Finding a crystal with a given mean nearest-neighbour distance among crystals of space group P4/mmm

The question was which of 8 crystals of space group P4/mmm reaches a mean nearest-neighbour distance of 2.721 Å within 0.020 Å, and we answered it by calculating one candidate at a time with PBE in GPAW. The mean atomic mass, already known for every candidate, is listed below.

\begin{tabular}{lr}
\hline
candidate & mean atomic mass (u) \\
\hline
CoRuSi2 & 54.0 \\
Ga2Ag & 82.4 \\
TeSeO2 & 59.6 \\
Sn2Pb2TeSe2S & 121.2 \\
Al4CuRu & 45.4 \\
NaSnIBr2 & 85.7 \\
Co2RuMo & 78.7 \\
LiBiS2 & 70.0 \\
\hline
\end{tabular}

The choice is guided by earlier results for crystals of space group P4/mmm, in which a higher mean atomic mass mostly came with a larger mean nearest-neighbour distance.

Starting with TeSeO2, we obtain 2.167 Å.

Too low, so a higher mean atomic mass was needed next. NaSnIBr2, with a mean atomic mass of 85.7 u, yields 3.184 Å.

A straight line through the last two results puts the target at a mean atomic mass of about 73.8 u. Of the remaining candidates, LiBiS2 (70.0 u) comes nearest, and it gives 2.724 Å.

That is close enough to the target, 2.721 Å, and the search ends with this crystal after three runs.